# Choosing the strain along [11-20] under uniaxial stress at which Sc2GaInO6 (R3) attains a required uniaxial stress

At which strain along [11-20] under uniaxial stress does the uniaxial stress of Sc2GaInO6 (R3) reach 4.943 GPa, to within 0.500 GPa? Calculations with MACE-MPA-0 in MACE 0.3.16 are used to find out. Runs are possible at -2.4, -1.2, +1.2 and +2.4 % and at no other settings.

The first run, at +1.2 %, gives 2.400 GPa.

As things stand the result is too low. We know that more stretching needs more tensile stress, and this points towards +2.4 %. That setting gives 4.813 GPa.

Since this is close enough to 4.943 GPa, the search ends at this point.